The goal is a volume per atom of 28.1 Å³ for CaCl2 (Pnnm), within 0.1 Å³. We vary the biaxial strain in the plane normal to [001] and calculate with PBEsol in the unnamed plane-wave code. Calculations are available only at -3.92, -0.9, 0 and +1.92 %.

The first run, at 0 %, gives 27.4 Å³. The value so far is too low. Since stretching a crystal usually gives it more volume, the next run uses +1.92 %. It gives 28.1 Å³. This is within the tolerance of the target, so the search stops.